## Search among crystals of space group Cm for a target density

A crystal with a density of 8.18 g/cm³, to within 0.20 g/cm³, is to be found among 14 crystals of space group Cm. Each candidate is calculated in turn with LDA in SIESTA 5.4.2. Below, the mean atomic mass, already known for every candidate, is listed.

```
candidate       mean atomic mass (u)
Mg2ZnCd3Te2Se4                  85.2
AlGaSe3                         66.7
Al2PN                           24.7
TaWMoSi6                        69.9
AlGa3O6                         33.2
MgGa2In2CdO8                    45.3
HfNbSn2S8                       63.8
TaWMo2Se8                       99.0
Zr2TiGeO8                       35.9
CoMoSe2S2                       62.8
Al2Ga2InSb5                     91.7
Mg3CuO4                         25.1
AlGaIn4As3P3                    72.8
ScAl3N4                         22.7
```

Earlier results for crystals of space group Cm show that those with a higher mean atomic mass mostly have a higher density. This was used to guide the choice of candidates. The calculation for the first candidate, HfNbSn2S8, yields 5.06 g/cm³. Since the value is too low, a candidate with a higher mean atomic mass is chosen. TaWMo2Se8 (99.0 u) gives 8.28 g/cm³. The target 8.18 g/cm³ is thereby met, so this crystal was taken as the one looked for.